# Tuning the volume per atom of Gd2SeO2 (P-3m1) by strain along [0001] under uniaxial stress

The question is at which strain along [0001] under uniaxial stress the volume per atom of Gd2SeO2 (P-3m1) reaches 17.455 Å³, within 0.009 Å³. Calculations with PBEsol in the unnamed code answer it. Runs are available only at -0.75, 0, +0.75 and +1.5 %.

At 0 %, the first run gives 17.508 Å³.

So far the result is too high. Because stretching a crystal usually gives it more volume, the search moved to −0.75 %. That run gave 17.450 Å³.

The search finished after two runs. The last result is within the tolerance.

Interpolation between the runs puts an exact 17.455 Å³ at about −0.685 %.